**A screen of crystals with the antifluorite structure for a target density**

Among 9 crystals with the antifluorite structure, one with a density of 3.14 g/cm³ is sought. The tolerance is 0.06 g/cm³. Calculations run one by one with GPAW and PBE+D3.

For each candidate, the mean atomic mass is known in advance:

```
candidate  mean atomic mass (u)
Li2O                       10.0
Mg2Si                      25.6
Mg2Ge                      40.4
Mg2Sn                      55.8
Ga2Au                     112.1
K2Te                       68.6
Li2S                       15.3
Li2Te                      47.2
Li2Se                      31.0
```

The choice of candidate follows a rule for crystals with the antifluorite structure. In earlier results, a higher mean atomic mass mostly came with a higher density.

For Ga2Au, the first candidate, the density is 9.76 g/cm³. The value is too high. The search moves to a lower mean atomic mass. For Mg2Si, with 25.6 u, the result is 2.05 g/cm³. The linear estimate from the last two results is a mean atomic mass of roughly 37.8 u. Mg2Ge, with 40.4 u, is the closest of those left, and its result is 3.16 g/cm³. This crystal is the one that was looked for.